This search looks for the strain along [11-20] under uniaxial stress at which GaN (wurtzite) has a mean nearest-neighbour distance of 1.9509 Å, within 0.0005 Å. Each run uses r2SCAN in VASP. Runs are available only at -1.2, 0, +1.2 and +2.4 %.

The first setting is +2.4 %. It gives 1.9524 Å. So far the result is too high. Because stretching a crystal usually moves its atoms apart, the search moved to 0 %. That run gave 1.9494 Å. A linear estimate from the last two runs puts the target near +1.2 %. The closest setting is +1.2 %, which gives 1.9512 Å. The target of 1.9509 Å is reached within the tolerance. The search ends here after three runs.